**Crystals that contain tellurium: screening by minimum direct gap**

The aim is to find which of 15 crystals that contain tellurium has a minimum direct gap of 1.095 eV, within 0.100 eV. The minimum direct gap is calculated for one candidate at a time with r2SCAN in VASP 6.6.1. Structural relaxation preceded these calculations and was performed with PBEsol. The candidates and their known mean atomic mass are listed below.

| candidate | mean atomic mass (u) |
|---|---|
| BaTeO3 (P2_1/m) | 63 |
| Te2Se (C2) | 111 |
| Cd2HgTe2Se (P3m1) | 127 |
| Y2TeO6 (R-3) | 45 |
| CaTeO3 (P2_1/m) | 43 |
| Pb3Te2Se (P-3m1) | 159 |
| CdSnTeSe (R3m) | 109 |
| PbTeO3 (P2_1/m) | 77 |
| Mg2ZnCdTe4 (P3m1) | 92 |
| Mg4SnTe4Se (R3m) | 81 |
| Zn6Te5Se (P3m1) | 92 |
| Cd3HgTe4 (Cm) | 131 |
| Mg4Te2SeS (Amm2) | 58 |
| Pb5Te3Se2 (C2/m) | 158 |
| Zn2Te3O8 (C2/c) | 49 |

For crystals that contain tellurium, a higher mean atomic mass has in earlier results usually been accompanied by a smaller minimum direct gap. The next candidate was selected accordingly.

The first calculation, for Pb5Te3Se2, yields a minimum direct gap of 0.723 eV.

This result is too low, so a crystal with a lower mean atomic mass is taken next: Cd3HgTe4, with 131 u. It gives 0.747 eV.

The result lies below the target, so Cd2HgTe2Se, whose mean atomic mass is lower at 127 u, is calculated next. It yields 0.322 eV.

The result for Cd2HgTe2Se moved away from the target, contrary to the rule of thumb, so the mean atomic mass does not alone determine the outcome. The search continues. To raise the result, a candidate with a lower mean atomic mass is selected: CdSnTeSe (109 u), giving 1.053 eV.

As the result lies within the tolerance, the search ended with this crystal.